Question: at which share of S replaced by Se does the lattice parameter a of HfS2 (single layer) reach 3.652 Å, within 0.006 Å? Calculations with PBE in GPAW answer it. Calculations can be done at 0, 12.5, 62.5, 75 and 100 % and at no other settings.

The search starts at 100 %, which gives 3.769 Å.

Because the first run already sits at the end of the available range and its result is too high, the search continues on the one remaining side with 75 %, which yields 3.736 Å.

From the last two runs, a straight line points to about 11 %. Running at the nearest setting, 12.5 %, gives 3.663 Å.

A straight line through the last two runs reaches the target at about 3 %. The nearest available setting, 0 %, gives 3.649 Å.

With this result inside the tolerance, the search is complete.